Here is our question. At which biaxial strain in its plane does the ionisation energy of ZnHgBr4 (single layer) reach 7.26 eV, within 0.01 eV? We answer it with SCAN calculations in VASP. Keep in mind that only a few settings are available. They are 0, +1.2, +2.4 and +3.6 %.

Let us start with 0 %. The result is 7.08 eV. A result that is too low at the outermost setting leaves only one direction open. The subsequent run therefore used +1.2 %, for which the value was 7.13 eV.

A linear estimate from the last two runs points to about +4.3 %. We cannot use that exact value. The closest setting is +3.6 %, and it gives 7.26 eV. We have hit the target within the tolerance. The search is over.